Tuning the lattice parameter a of Al4Ga3As6P (Cm) by share of Ga replaced by In

Using PBE in VASP, we search for the share of Ga replaced by In at which Al4Ga3As6P (Cm) has a lattice parameter a of 13.731 Å, to within 0.030 Å. Calculations are available only at 0, 33.3, 66.7 and 100 %.

A first run at 33.3 % returns 13.517 Å. This is below the target, and a single run does not show which way to move, so a second run is made at 66.7 %. It gives 13.644 Å. From the last two runs, a linear estimate puts the target at about 90 %. The closest available setting is 100 %, which gives 13.787 Å. The search ends unsuccessfully: 66.7 % and 100 % are neighbours whose results enclose 13.731 Å, yet both miss the tolerance. Interpolating linearly gives about 87 %. Of the two, 100 % is closer, at 13.787 Å.

The runs described above are listed below in the order in which they were made.

<table>
<tr><th>share replaced (%)</th><th>a (Å)</th></tr>
<tr><td>33.3</td><td>13.517</td></tr>
<tr><td>66.7</td><td>13.644</td></tr>
<tr><td>100</td><td>13.787</td></tr>
</table>